**Target product of resistivity and mean free path within a group of crystals of the Cu3Au type that contain iridium**

Among 12 crystals of the Cu3Au type that contain iridium, which one has a product of resistivity and mean free path of 6.16 ×10⁻¹⁶ Ω m², within 0.20 ×10⁻¹⁶ Ω m²? PBE calculations in VASP 6.6.1 are run for one candidate at a time. The table below gives the volume per atom of every candidate. These values come from earlier calculations.

\begin{tabular}{lr}
\hline
candidate & volume per atom (Å³) \\
\hline
AgIr3 & 15.17 \\
ZrIr3 & 15.73 \\
TaIr3 & 15.11 \\
Rh3Ir & 14.14 \\
PdIr3 & 14.67 \\
PtIr3 & 14.78 \\
Pt3Ir & 15.33 \\
RhIr3 & 14.38 \\
ScIr3 & 15.35 \\
Co3Ir & 11.90 \\
Ir3Ru & 14.31 \\
IrRu3 & 13.97 \\
\hline
\end{tabular}

The choice follows a trend seen in earlier results for crystals of the Cu3Au type that contain iridium. There, a larger volume per atom mostly means a larger product of resistivity and mean free path.

First candidate: PdIr3, with 3.74 ×10⁻¹⁶ Ω m².

This is too low. The next candidate is ScIr3, whose volume per atom is larger, at 15.35 Å³. It gives 6.25 ×10⁻¹⁶ Ω m².

This is the crystal searched for. The search ends.